# Finding the share of Al replaced by In that gives Al4Sb3As (P-43m) the formation energy I want

The question is at which share of Al replaced by In the formation energy of Al4Sb3As (P-43m) reaches -0.105 eV/atom, within 0.003 eV/atom, and PBEsol calculations in GPAW are used to find it. The calculations can only be done at 0, 25, 50, 75 and 100 %, not at values in between.

The first run, at 100 %, gives -0.100 eV/atom. The first run used the setting at the very end of the range, and its result was too high, so the search continued with the settings on the only side left, beginning with 50 %. It gave -0.132 eV/atom. With the target bracketed by 50 % and 100 %, a run at 75 % between them comes out at -0.114 eV/atom. The search ends without a match. Between 75 % and 100 %, two adjacent settings, the result passes through -0.105 eV/atom, but neither falls within the tolerance. The nearer of the two is 100 %, giving -0.100 eV/atom, and a linear estimate places the target near 91 %.